Using MACE-MPA-0 in MACE 0.3.16, we search for the share of Ge replaced by Si at which the density of ZnGeP2 (P-4m2) equals 4.039 g/cm³ to within 0.040 g/cm³. In answering this, we are restricted to the settings at which a run can be made, namely 0, 33.3, 66.7 and 100 %.

We begin at 100 %, where the calculation yields 3.292 g/cm³. A value that is too low at an end of the range tells us which way to go, since settings exist on one side only. The next step is 33.3 %, and this run gives 3.790 g/cm³.

The direction was right and the step too short, so we continue to 0 % and find 4.029 g/cm³. The result therefore lies close enough to the target of 4.039 g/cm³, and we stop after three runs.